We want to find the biaxial strain in the (10-10) plane at which GaAs (wurtzite) has a density of 5.116 g/cm³, to within 0.010 g/cm³, using PBEsol+D3 calculations in SIESTA 5.4.2. Calculations are available only at the following settings: -2, -1, 0, +1 and +2 %.

The first run, at -1 %, gives 5.344 g/cm³.

With the result too high, we can rely on a simple physical fact: stretching a crystal usually lowers its density. The setting that this suggests next is +1 %, and it gives 5.194 g/cm³.

The last two runs, joined by a straight line, suggest about +2.0 %. We therefore try +2 %, the nearest available setting, which gives 5.121 g/cm³.

This is within the tolerance, so the search ends here after three runs.

The following table gathers the runs described in this section, arranged in the order in which they were performed.

```
strain (%)  density (g/cm³)
-1                    5.344
1                     5.194
2                     5.121
```